This section records a search for the share of N replaced by P that brings the maximum zone-centre vibration frequency of BN (single layer) to 1008.3 cm⁻¹, with a tolerance of 30.0 cm⁻¹. All runs use GFN1-xTB in tblite. Calculations are available only at the following settings: 0, 25, 50, 75 and 100 %.

The first run, at 75 %, gives 1073.4 cm⁻¹. Too high so far. To find out which way to move, a second run is made at 50 %, and it yields 1177.5 cm⁻¹. Drawing a straight line through the last two results gives about 91 % for the target. The run is made at 100 %, the nearest available setting, and yields 908.2 cm⁻¹. The search ends without a suitable setting. The target of 1008.3 cm⁻¹ lies between the results for the adjacent settings 75 % and 100 %, yet both fall outside the tolerance. The closer of the two is 75 %, with 1073.4 cm⁻¹. A straight line between them reaches the target at roughly 85 %.